Which of the crystals that contain aluminium has the wanted minimum direct gap?

The task is to find, among 9 crystals that contain aluminium, a crystal whose minimum direct gap is 4.69 eV, to within 0.20 eV. Each candidate is calculated in turn with mBJ in VASP 6.6.1. Before these calculations, the structures had been relaxed with another method, PBEsol.

Each candidate's mean atomic mass is known in advance. The values are as follows.

| candidate | structure | mean atomic mass (u) |
|---|---|---|
| AlGa3In2N6 | Cm | 45.8 |
| AlIn2AsP2 | Imm2 | 65.6 |
| Al3Ga4N7 | R3m | 32.7 |
| Li2AlGaO4 | C2/m | 21.8 |
| Al4AsP3 | P-43m | 34.5 |
| AlHO2 | Pnnm | 15.0 |
| Sc2AlGa3PN5 | P3 | 35.6 |
| Al3InP4 | P-43m | 40.0 |
| InAlN2 | Cm | 42.5 |

The choice is guided by earlier results for crystals that contain aluminium. In these, a higher mean atomic mass mostly comes with a smaller minimum direct gap.

The first candidate is InAlN2, with a minimum direct gap of 2.09 eV. Below the target: a lower mean atomic mass is needed, and Li2AlGaO4, at 21.8 u, gives 7.03 eV. Joining the last two results with a straight line points to a mean atomic mass near 31.6 u. The closest remaining candidate is Al3Ga4N7, at 32.7 u, which yields 3.43 eV. After three runs, it is worth taking stock. The rule behind the search, together with the values computed so far, places the wanted mean atomic mass between 21.8 u and 32.7 u. None of the candidates left to try has a value in that interval, so the search stops at this point. Of the crystals computed, Al3Ga4N7 came closest, at 3.43 eV.